Using CHGNet 0.3.0 in the chgnet package, we look for the biaxial strain in the (001) plane at which ZrHfSi2 (P2_1/m) reaches a mean nearest-neighbour distance of 2.591 Å, allowing 0.001 Å either way. Runs can only be done at the following settings: -0.5, 0, +0.5 and +1 %.

The first result, at 0 %, is 2.583 Å.

Running +0.5 % next gives 2.587 Å. The choice of side comes from the fact that stretching a crystal usually moves its atoms apart, and the value before it was too low.

A linear estimate based on the last two runs lands at about +1.00 %. The run at the nearest setting, +1 %, gives 2.591 Å.

With that, the result is inside the tolerance and no further runs are needed.